Target: a maximum zone-centre phonon frequency without LO shift of 328.34 cm⁻¹ for HfS2 (CdI2 type), to within 0.50 cm⁻¹. Variable: biaxial strain in the (0001) plane. Calculations: PBE+D3(BJ), GPAW. Calculations are available only at -1, -0.5, 0, +0.5 and +1 %.

At +0.5 %, the calculation yields 331.25 cm⁻¹. This is too high. The direction of the dependence is not yet known, so a second run is made at 0 %. It gives 333.94 cm⁻¹.

A straight line through the last two results puts the target near +1.04 %. At +1 %, the nearest setting available, the value is 328.52 cm⁻¹. This meets the target within the tolerance. No further runs were made.